For CuSiSb2 (P4/mmm), the density depends on the pressure. Using PW91+SOC in VASP, we search for the pressure that gives 7.11 g/cm³, within 0.03 g/cm³. Consider only 0, 2, 4 and 6 GPa, since runs at any other setting are not possible here.

A first calculation at 2 GPa gives 6.92 g/cm³.

The value so far is too low. Since pressure raises the density, the next setting is 4 GPa. It gives 7.09 g/cm³. The tolerance is satisfied, and the search is complete.